Search over pressure for the target volume per atom of Co3NiSi4 (R3)

The goal is the pressure that brings the volume per atom of Co3NiSi4 (R3) to 10.600 Å³, with a tolerance of 0.030 Å³. The runs use SevenNet-l3i5 in SevenNet. The available runs cover 0, 4, 8 and 12 GPa and no other settings.

The first run, at 0 GPa, gives 10.981 Å³. The current result is too high, and pressure lowers the volume per atom. The next run therefore uses 4 GPa and yields 10.780 Å³.

A straight line through the last two runs reaches the target at about 7.6 GPa. The nearest available setting is 8 GPa, which gives 10.602 Å³. With the result inside the tolerance around the target of 10.600 Å³, the search finishes after three runs.